## A target band gap among crystals that contain lanthanum

Using CP2K 2026.2 with PBEsol, band gap is calculated candidate by candidate to find which of 11 crystals that contain lanthanum reaches 3.8 eV within 0.1 eV. Crystal structures were relaxed beforehand with HSE06. The table below lists the known mean atomic mass of every candidate.

```
candidate,structure,mean atomic mass (u)
LaGaO3,R-3c,51
La2NiS4,I4/mmm,66
LaCuO2,R-3m,59
La2SeNF,C2/m,78
LaLuAl2O6,P4/mmm,46
LaLuGa2O6,R32,55
La2NiO4,I4/mmm,57
LaTaO4,Cmc2_1,64
LaGa2Ag3O6,C2/m,58
LaNbO4,C2/c,49
La2NiSe4,I4/mmm,93
```

Within crystals that contain lanthanum, previous results link a higher mean atomic mass mostly to a smaller band gap. The next candidate is chosen with this in mind.

First in line is LaLuGa2O6, with a band gap of 3.6 eV. Since the value is too low, LaGaO3 is tried next, having a lower mean atomic mass of 51 u. It yields 3.5 eV. For LaGaO3, the value departs from the target despite the guidance from mean atomic mass. Other factors evidently matter, and the search goes on. A lower mean atomic mass is needed, and LaNbO4 (49 u) is calculated next, returning 3.8 eV. This identifies the crystal sought, which concludes the search.